## Adjusting share of Li replaced by Na to reach a chosen volume per atom in Li2Te (antifluorite)

Question: at which share of Li replaced by Na does the volume per atom of Li2Te (antifluorite) reach 23.558 Å³, within 0.600 Å³? Calculations with PBEsol in Quantum ESPRESSO 7.5 are used to find out. Runs can be done only at 0, 25, 62.5, 75 and 100 %.

Run 1, at 75 %, yields 29.783 Å³.
Since the value is too high and the trend is unknown, a test run follows at 62.5 %: 28.540 Å³.
The step helped but fell short. Next is 0 %, with 22.329 Å³.
Since the target falls between 0 % and 62.5 %, the next run is at 25 %, between them: 25.140 Å³.
No setting meets the tolerance. The target of 23.558 Å³ lies between the results of 0 % and 25 %, which are neighbours, but neither is close enough. Closest is 0 %, at 22.329 Å³. A straight line between the two results reaches the target at about 11 %.